Which of 8 films that contain phosphorus has a net spin moment per atom of 0.748 μB, within 0.020 μB? The search answers this by calculating one candidate at a time with PBE in VASP. These calculations start from structures relaxed with PBEsol.

The table shows the density of states near the Fermi level for each candidate. These values were obtained in earlier calculations.

| candidate | crystal structure | film | DOS within 0.2 eV of the Fermi level (states/eV per atom) |
|---|---|---|---|
| BaMn2P2(101) | – | 11 Å, P at the surface | 0.7 |
| Mn3BP2(100) | – | 8 Å, B at the surface | 0.7 |
| Ba3Mn6Sb2P4(101) | – | 11 Å, Sb at the surface | 0.6 |
| Mn3P2Te(100) | – | 8 Å, Te at the surface | 0.7 |
| Mn3AsP2(100) | – | 8 Å, As at the surface | 0.8 |
| CrPdSbP(10-10) | – | 7 Å, P at the surface | 0.6 |
| SrCo2P2(101) | I4/mmm | 7.1 Å | 0.5 |
| MnP(100) | – | 8 Å, P at the surface | 0.8 |

The choice of candidates is guided by earlier results. For films that contain phosphorus, those with a higher density of states near the Fermi level mostly have a larger net spin moment per atom.

The first run is for MnP(100). It gives 0.881 μB. This result is too high. A crystal with a lower density of states near the Fermi level is therefore next. This is BaMn2P2(101), with a density of states near the Fermi level of 0.7 states/eV per atom. It gives 0.746 μB. This is within the tolerance. This crystal is the one sought.